Target defect formation energy in point defects in crystals that contain cadmium

The question is which of 9 point defects in crystals that contain cadmium reaches a defect formation energy of −1.2 eV, with a tolerance of 0.2 eV. Candidates are calculated individually with PBEsol in Quantum ESPRESSO 7.5. For each candidate, the outward shift of the neighbours from earlier calculations is given below.

```
candidate    crystal structure                                                defect  mean outward shift of neighbours (Å)
MgZn2Cd3O6                P3m1     Zn-on-Cd antisite (site 3 of 3), cell of 48 atoms                                 −0.18
CdNiO2                    R-3m                           O vacancy, cell of 31 atoms                                 −0.09
CdHg2Te3                  P3m1  Te vacancy (next to 1 Cd and 3 Hg), cell of 23 atoms                                 −0.66
ZnCdO2                     R3m                          Zn vacancy, cell of 27 atoms                                  0.39
MgZnCd2O4                 P3m1   O vacancy (next to 1 Cd and 3 Mg), cell of 31 atoms                                 −0.03
ZnCd5O6                  P-3m1             O vacancy (site 1 of 3), cell of 35 atoms                                 −0.06
Cd3Hg3Se4S2               P3m1            Hg vacancy (site 2 of 3), cell of 35 atoms                                 −0.26
MgCdAg2                Heusler                   Cd-on-Ag antisite, cell of 32 atoms                                  0.05
Cd5Te4Se                   R3m            Cd vacancy (site 3 of 5), cell of 29 atoms                                 −0.08
```

Earlier results for point defects in crystals that contain cadmium show that those with a larger outward shift of the neighbours mostly have a higher defect formation energy. This guides the choice of the next candidate.

Starting with the Cd-on-Ag antisite in MgCdAg2, the result is 0.2 eV.

Above target. Next is the Zn-on-Cd antisite in MgZn2Cd3O6, chosen for its smaller outward shift of the neighbours (−0.18 Å), with the result −1.1 eV.

The value falls inside the tolerance. This is the crystal the search was for.